The aim is to find which of 12 films that contain magnesium has an ionisation energy of 4.19 eV, within 0.07 eV. The ionisation energy is calculated for one candidate at a time with PBE in VASP. The band gap of each candidate, known from earlier calculations, is listed in the following table.

```
candidate         crystal structure    film  band gap (eV)
MgZnO2(11-20)                 P-6m2   5.3 Å            1.3
MgHg2SeS2(11-20)               P3m1   4.3 Å            2.1
MgHg2Te2Se(100)               I-4m2   6.9 Å            0.8
MgZnSeS(11-20)                  R3m   8.1 Å            2.5
MgAlGaO4(11-20)                 R3m   7.9 Å            2.4
Mg3CdO4(010)                   C2/m   7.7 Å            0.8
Mg3Zn2O5(010)                  Immm   8.6 Å            2.4
Mg2SeS(11-20)                   R3m  10.3 Å            2.8
Mg3SnPb2Se6(010)               C2/m  12.4 Å            0.9
MgC2(001)                    I4/mmm   8.4 Å            2.7
MgCdO2(110)                  P4/mmm  11.5 Å            0.4
MgPbTeSe(11-20)                 R3m   6.4 Å            0.8
```

In selecting candidates, use was made of the observation that films that contain magnesium with a larger band gap mostly have a higher ionisation energy, according to earlier results.

The search begins with Mg3SnPb2Se6(010), which gives 4.37 eV.

Since the result is too high, MgHg2Te2Se(100) is chosen next for its smaller band gap of 0.8 eV. Its calculated value is 5.20 eV.

The calculation for MgHg2Te2Se(100) moved the result away from the target, in contradiction to the rule of thumb. The band gap alone does not decide the outcome, and further candidates are calculated. To lower the result, a candidate with a smaller band gap is selected: MgCdO2(110) (0.4 eV), giving 4.22 eV.

As the result lies within the tolerance, the search ended with this crystal.